The task in this exercise is to find the pressure that brings the density of NiRu2SiGe2 (P3m1) to 9.68 g/cm³, to within 0.02 g/cm³, using PET-OMAD-S as implemented in UPET. Calculations are available only at the following settings: 0, 3, 6, 9 and 12 GPa.

At 0 GPa, the first result is 9.37 g/cm³. Physics tells us that pressure raises the density. With the current value too low, the search moves to 6 GPa, which gives 9.63 g/cm³. Moving further in the same direction, to 12 GPa, we obtain 9.86 g/cm³. With the target between the values for 6 GPa and 12 GPa, we choose 9 GPa in between and find 9.75 g/cm³. Between the neighbouring settings 6 GPa and 9 GPa lies the target, 9.68 g/cm³, but neither result is within the tolerance. The search therefore ends without a match. The closest is 6 GPa, giving 9.63 g/cm³. Interpolating in a straight line gives about 7.2 GPa.